For NbAs (I4_1md), we look for the shear strain between [100] and [001] that gives a mean nearest-neighbour distance of 2.6110 Å within 0.0005 Å, using MACE-MPA-0 calculations in MACE. We restrict the calculations to the settings 0, +0.75, +1.5 and +2.25 %, since the setup admits no others.

We begin with a run at 0 %. It gives 2.6152 Å. With the first setting at the edge of the range and its value too high, the search has only one direction to go. It proceeds to +1.5 %, which gives 2.6100 Å. The runs at 0 % and +1.5 % enclose the target. We place the next run at +0.75 % and get 2.6125 Å. Neither +0.75 % nor +1.5 % gives a result within the tolerance, although the target of 2.6110 Å lies between them and no setting exists in between. The closer of the two is +1.5 % with 2.6100 Å. Drawing a straight line between both results, we estimate +1.20 %.